Matching a set value of band gap in a screen of crystals that contain aluminium

It was to be determined which of 12 crystals that contain aluminium has a band gap of 0.451 eV within 0.100 eV. Candidates were calculated one after the other using GPAW 26.7.0 at the PBEsol+D3 level. Prior to these calculations, the structures were relaxed with r2SCAN. The table below gives the previously known mean atomic mass of each candidate.

<table>
<tr><th>candidate</th><th>mean atomic mass (u)</th></tr>
<tr><td>Al3InP4 (Amm2)</td><td>40.0</td></tr>
<tr><td>AlCuAg2 (C2/c)</td><td>76.6</td></tr>
<tr><td>AlBSbAs (Pm)</td><td>58.6</td></tr>
<tr><td>Al3InP4 (P-4m2)</td><td>40.0</td></tr>
<tr><td>AlGaBi2 (R3m)</td><td>128.7</td></tr>
<tr><td>Al3GaSbAs2P (Pm)</td><td>56.7</td></tr>
<tr><td>AlGaIn2BSb5 (C2)</td><td>94.6</td></tr>
<tr><td>KAlSiO4 (P31c)</td><td>22.6</td></tr>
<tr><td>Al3InO6 (Cm)</td><td>29.2</td></tr>
<tr><td>AlGa3As3N (Pmm2)</td><td>59.4</td></tr>
<tr><td>InAlN2 (I-42d)</td><td>42.5</td></tr>
<tr><td>Be2AlCuS4 (I-42m)</td><td>29.6</td></tr>
</table>

Earlier results for crystals that contain aluminium show that those with a higher mean atomic mass mostly have a smaller band gap. This is used to guide the choice of candidates.

The first candidate was AlGaBi2, for which a band gap of 0.000 eV was obtained. The value falls short of the target. Accordingly, AlGaIn2BSb5, whose mean atomic mass is lower at 94.6 u, was calculated next and yielded 0.000 eV. A result below the target was obtained, so AlGa3As3N was selected, having a lower mean atomic mass of 59.4 u. The calculation gave 0.000 eV. Since the last result was too low, a candidate with a lower mean atomic mass was taken. For Al3GaSbAs2P (56.7 u), 0.442 eV was obtained. The target of 0.451 eV is thus met within the tolerance, and the search is concluded after four runs.